This page tracks a search: what pressure brings the lattice parameter a of Co2Cu (I4/mcm) to 5.526 Å, to within 0.007 Å? The calculations use MEAM in LAMMPS. Only 0, 3, 6, 9 and 12 GPa are available as settings for the runs.

Our first run uses 0 GPa and returns 5.666 Å. With the value too high, we turn to 6 GPa, because pressure usually shortens the lattice parameters. This run gives 5.592 Å. From the last two runs, a linear estimate gives about 11.4 GPa. The nearest setting we can use is 12 GPa, and it gives 5.529 Å. This meets the target of 5.526 Å within the tolerance, which ends the search after three runs.